Here I look among 11 crystals of four elements for one with a density of states near the Fermi level of 0.246 states/eV per atom within 0.020 states/eV per atom, calculating each candidate in turn with revPBE in PySCF. The structures used here had already been relaxed with PBE.

The table lists the mean atomic mass, which I already have for all candidates.

\begin{tabular}{lrr}
\hline
candidate & structure & mean atomic mass (u) \\
\hline
InAgSO & P3m1 & 68 \\
Al3SbAsP3 & Pmm2 & 46 \\
Cd2BiAsSe6 & P31m & 98 \\
TaNbAsP & Imm2 & 95 \\
Li2TiTeO6 & Pmm2 & 29 \\
AlGaSbN & P3m1 & 58 \\
Cd3Si3B2C2 & P-6m2 & 47 \\
Ba2TaRuO6 & Fm-3m & 65 \\
Cd2BiAsTe6 & P31m & 127 \\
Cd3Pb3B2C2 & P-6m2 & 100 \\
AlGaAsN & P3m1 & 46 \\
\hline
\end{tabular}

Earlier results for crystals of four elements show that those with a higher mean atomic mass mostly have a higher density of states near the Fermi level. I use this to choose the next candidate.

I begin with Li2TiTeO6 and get a density of states near the Fermi level of 0.082 states/eV per atom.

To bring the value up I need a higher mean atomic mass, so I calculate Cd3Si3B2C2 (47 u) and find 0.247 states/eV per atom.

This crystal is the answer, and I need no further candidates.